# Locating a specified maximum zone-centre phonon frequency without LO shift among crystals that contain magnesium

For 11 crystals that contain magnesium, the maximum zone-centre phonon frequency without LO shift is calculated with PBE+D3 in VASP, candidate by candidate, until one reaches 243 cm⁻¹ within 10 cm⁻¹.

The following table lists the volume per atom for each candidate, taken from earlier calculations.

\begin{tabular}{lrr}
\hline
candidate & structure & volume per atom (Å³) \\
\hline
Mg3Bi2 & P-3m1 & 27.6 \\
Mg3As2 & P-3m1 & 20.9 \\
Mg3P2 & P-3m1 & 19.0 \\
Mg3ZnS4 & Cmmm & 17.2 \\
Mg3ZnSe4 & Cmmm & 20.0 \\
Mg3ZnO4 & Cmmm & 9.5 \\
MgF2 & fluorite & 10.2 \\
MgHgTeSe & Pmm2 & 30.7 \\
MgTe & wurtzite & 33.2 \\
Mg3Sb2 & P-3m1 & 25.8 \\
MgGeN2 & P3m1 & 12.1 \\
\hline
\end{tabular}

In crystals that contain magnesium, the maximum zone-centre phonon frequency without LO shift is mostly lower when the volume per atom is larger, as earlier results show. The search uses this trend to pick candidates.

Calculation of Mg3ZnO4 comes first and gives 565 cm⁻¹. The result lies above the target. Next is Mg3Sb2, whose volume per atom of 25.8 Å³ is larger, and the calculation gives 252 cm⁻¹. That is within the tolerance, which ends the search with this crystal.